### Control of density of states near the Fermi level in MnNiTeSe (P3m1) by share of Te replaced by P

Problem: determine the share of Te replaced by P that gives MnNiTeSe (P3m1) a density of states near the Fermi level of 0.603 states/eV per atom ± 0.004 states/eV per atom. Method: PBE, as run in VASP. The admissible settings are 0, 11.11, 16.67 and 25 %, and no values between them are computed.

Starting at 11.11 %, the calculation gives 0.589 states/eV per atom.

With the value below the target and no trend yet known, the next run is at 0 %. It yields 0.548 states/eV per atom.

A straight line through the last two runs reaches the target at about 14.9 %. The nearest available setting is 16.67 %, which gives 0.604 states/eV per atom.

The result lies within the tolerance of the target value, and the search stops after three runs.